### Tuning the volume per atom of VCoSi (half-Heusler) through the strain along [001] under uniaxial stress

Our task concerns VCoSi (half-Heusler). We look for the strain along [001] under uniaxial stress at which its volume per atom is 13.01 Å³, within 0.01 Å³. The calculations use AM05 and run in SIESTA. Only the following settings can be chosen for a run: 0, +1, +2 and +3 %.

Let us start with 0 %. The result is 12.89 Å³. The current value is too low. Here the physics helps, since stretching a crystal usually gives it more volume. The next setting is therefore +2 %. It gives 13.00 Å³. This result is within the tolerance. No more runs are needed.